## On the pressure needed for a given mean nearest-neighbour distance in CaO (rock salt)

For CaO (rock salt), the aim is a mean nearest-neighbour distance of 2.380 Å, within 0.004 Å, and the pressure needed for it is sought through calculations with rigid-ion Morse in LAMMPS 22 Jul 2025. Runs could be performed at 0, 3, 6 and 9 GPa and at no other settings.

The first run, at 0 GPa, gives 2.387 Å.

Here the value was too high, and pressure usually brings the atoms closer together. The next setting chosen on that basis was 6 GPa, giving 2.352 Å.

With the target bracketed by the runs at 0 GPa and 6 GPa, the next choice is 3 GPa. It gives 2.369 Å.

In the end, none of the available settings is suitable. The target of 2.380 Å sits between the results of 0 GPa and 3 GPa, neither of which is close enough. The best available is 0 GPa, at 2.387 Å, while linear interpolation points to about 1.2 GPa.

Below, each of the runs described in this section is listed in the order in which it was made.

| pressure (GPa) | mean nearest-neighbour distance (Å) |
|---|---|
| 0 | 2.387 |
| 6 | 2.352 |
| 3 | 2.369 |